The search is among 10 films with (001) faces that contain iodine. The target is an ionisation energy of 6.4 eV, within 0.1 eV. Calculations are made singly, with PBE in GPAW 26.7.0.

The mean nearest-neighbour distance of each candidate is known from earlier calculations. The values are listed below.

```
candidate    crystal structure                     film  mean nearest-neighbour distance (Å)
NaI(001)             rock salt                   12.8 Å                                3.209
CsI(001)                     –   8 Å, Cs at the surface                                3.823
Cs2KI3(001)                  –  11 Å, Cs at the surface                                3.598
TlI(001)                     –   8 Å, Tl at the surface                                3.219
KI(001)                      –   11 Å, K at the surface                                3.558
RbI(001)                     –   8 Å, Rb at the surface                                3.662
CsI3(001)                 Pnma                    5.2 Å                                3.186
BaI2(001)                 Pnma                    5.4 Å                                3.485
SrI2(001)                 Pnma                    4.3 Å                                3.192
KNa2I3(001)                  –  11 Å, Na at the surface                                3.325
```

Among films with (001) faces that contain iodine, a larger mean nearest-neighbour distance has mostly been found together with a lower ionisation energy. The choice of candidates is guided by this.

A first calculation is made for KNa2I3(001). It gives 6.1 eV. This is too low. So a crystal with a smaller mean nearest-neighbour distance is taken next: SrI2(001), with 3.192 Å. It gives 6.4 eV. The crystal sought has therefore been found.